The question is which share of P replaced by As brings the electron affinity of SiP (single layer) to 4.201 eV within 0.010 eV. I calculate this with LDA in Quantum ESPRESSO 7.5. All structures come from an earlier relaxation with PBEsol. Only the settings 0, 33.3, 66.7 and 100 % can be calculated here.

The run at 33.3 % comes first and gives 4.289 eV. This is above the target, and one run does not show which way to move. A second run at 100 % gives 4.072 eV.

The last two runs, joined by a straight line, point to about 60 %. I take 66.7 % as the nearest setting and obtain 4.197 eV. This falls within the tolerance, so I ended the search.